The task is to pick out, from 12 crystals that contain mercury, one that has a mean nearest-neighbour distance of 2.7399 Å within 0.0200 Å. We calculate the mean nearest-neighbour distance for a single candidate at a time with PBE, run in GPAW. The table below gives the mean atomic mass of each candidate, a value we already know before the search begins.

| candidate | structure | mean atomic mass (u) |
|---|---|---|
| ZnHgTeSe | Pmm2 | 118.14 |
| Zn3Hg5SeS7 | P3m1 | 93.91 |
| CsHg2 | cubic Laves | 178.03 |
| CdHgTeSe | R3m | 129.89 |
| ZnBe2Cd4HgSe8 | Cm | 85.34 |
| Ni2HgSi | P4/mmm | 86.52 |
| Mg4HgTe5 | Imm2 | 93.58 |
| Zn5HgTeS5 | P3m1 | 67.95 |
| Zn3HgTeSe2S | Pm | 89.29 |
| Cd3HgSeS3 | P3m1 | 89.12 |
| NiHg | P4/mmm | 129.64 |
| MnHgTe2 | P-4m2 | 127.68 |

Earlier results for crystals that contain mercury show that those with a higher mean atomic mass mostly have a larger mean nearest-neighbour distance as well, and we can use this to guide our choice. For Zn3Hg5SeS7, the first candidate, the result is 2.4858 Å. Since the result is too low, the next candidate should have a higher mean atomic mass. ZnHgTeSe, at 118.14 u, gives 2.6169 Å. A linear estimate from the last two results gives a mean atomic mass of about 140.87 u. The closest remaining candidate is CdHgTeSe, at 129.89 u. The result is 2.7488 Å. Since this result falls within the tolerance, we have found the crystal that matches 2.7399 Å, after three runs.